# How the pressure is chosen to give Mg3H4Se5 (P-3m1) a wanted minimum direct gap

A value of the pressure is looked for at which the minimum direct gap of Mg3H4Se5 (P-3m1) lies within 0.02 eV of 2.00 eV. The calculations are done in VASP with LDA. Runs are restricted to a fixed set of settings, namely 0, 2, 4 and 6 GPa.

The first run is made at 0 GPa, and a value of 2.38 eV is obtained. The search was started at an extreme setting, and the result came out too high. Only one direction is left open. With 4 GPa, the next run yields 2.12 eV. A straight line through the last two runs reaches the target at about 5.8 GPa. The nearest setting available is 6 GPa, where 2.00 eV is obtained. This is within the tolerance, so the search is complete.